Among 10 crystals that contain germanium, we seek one with a band gap of 1.76 eV ± 0.08 eV, computing candidates in turn with revPBE using FLEUR. Geometries come from an earlier relaxation with PBE.

Known values of mean atomic mass for all candidates are given below.

| candidate | mean atomic mass (u) |
|---|---|
| Ti3VSi2Ge2 (Pmmm) | 49.5 |
| LuAuGe (P6_3mc) | 148.2 |
| GeSn (wurtzite) | 95.7 |
| Sc2GeTe3Se (Imm2) | 89.2 |
| SrMoGeO6 (P312) | 39.1 |
| CdNi2Au2Ge (P-6m2) | 116.1 |
| CdNi2Cu2Ge (P-6m2) | 71.6 |
| CaMoGeO6 (P312) | 33.9 |
| HfGeO4 (P-4m2) | 52.5 |
| BaMoGeO6 (P312) | 44.7 |

Earlier results for crystals that contain germanium show that a higher mean atomic mass mostly goes with a smaller band gap, which guides the choice.

For SrMoGeO6, the first candidate, the band gap is 1.95 eV. Since the value lies above the target, we turn to Ti3VSi2Ge2, whose mean atomic mass is higher at 49.5 u. It gives 0.00 eV. The linear estimate is a mean atomic mass of about 40.1 u. BaMoGeO6, whose mean atomic mass is 44.7 u, comes nearest and gives 1.72 eV. This is the crystal sought, found after three runs.